Target Debye temperature in crystals that contain nitrogen

This search looks for a Debye temperature of 635.92 K, within 10.00 K, among 10 crystals that contain nitrogen. Each candidate is calculated in turn, using PET-OMat-S in UPET 0.3.1.

Known mean atomic mass of each candidate:

```
candidate          mean atomic mass (u)
ZrTaNb4N6 (C2/m)                  60.65
Al2InAs2N (I-4m2)                 55.44
YSc4Al2N7 (Cm)                    30.05
Ta5NbN6 (P-62m)                   90.14
Na3LiGe8N12 (Cm)                  34.38
Sc5AlN6 (P31m)                    27.98
YScInN3 (C2/m)                    48.45
YScAlGaN4 (Pm)                    35.82
MgGePb2N4 (Ama2)                  70.92
ZrHfMoN3 (P-3m1)                  67.95
```

The choice follows a trend seen in earlier results for crystals that contain nitrogen. When the mean atomic mass is higher, the Debye temperature is mostly lower.

Candidate 1 is ZrTaNb4N6, with a result of 502.36 K.

Below the target, so we move to a lower mean atomic mass. YScAlGaN4 has 35.82 u and gives 447.47 K.

Against the rule of thumb, YScAlGaN4 moved away from the target. Other factors than mean atomic mass matter too. We go on. To bring the value up, we pick a crystal whose mean atomic mass is lower: Sc5AlN6, at 27.98 u. The result is 637.18 K.

This is the crystal the search looked for.